At which biaxial strain in the (001) plane does GeO2 (rutile) attain a minimum direct gap of 1.523 eV, within a tolerance of 0.010 eV? Calculations with PBE in Quantum ESPRESSO are used to answer this. The set of admissible settings is restricted to -3, -2, -1 and 0 %.

An initial calculation at 0 % yields 1.242 eV. At the extreme setting used first, the computed value is too low. The remaining settings lie on a single side, and -2 % is taken next. It gives 1.412 eV. On a linear estimate from the last two runs, the target lies near -3.3 %. The closest setting available is -3 %, and the result there is 1.520 eV. This is sufficiently close to 1.523 eV, and the search concludes at this point.